### Volume per atom of MgAl4CdO8 (F-43m) as a function of biaxial strain in the (001) plane

The question is: what biaxial strain in the (001) plane brings the volume per atom of MgAl4CdO8 (F-43m) to 10.20 Å³, to within 0.02 Å³? The calculations use PBE in VASP 6.6.1. For this question, the set of allowed settings is fixed: -3, -1.5, 0, +1.5 and +3 %.

The first run, at +3 %, gives 10.56 Å³.

At this point the result is too high. It is known that stretching a crystal usually gives it more volume. Applying this, the next setting is 0 %, and the run gives 10.33 Å³.

A linear estimate from the last two runs puts the target near -1.7 %. We use the closest available setting, -1.5 %. It gives 10.21 Å³.

No further runs are needed, because this value is within the tolerance. In total, the search took three runs.

The runs described in this section appear in the table below, in the order in which they were carried out.

| strain (%) | volume per atom (Å³) |
|---|---|
| 3 | 10.56 |
| 0 | 10.33 |
| -1.5 | 10.21 |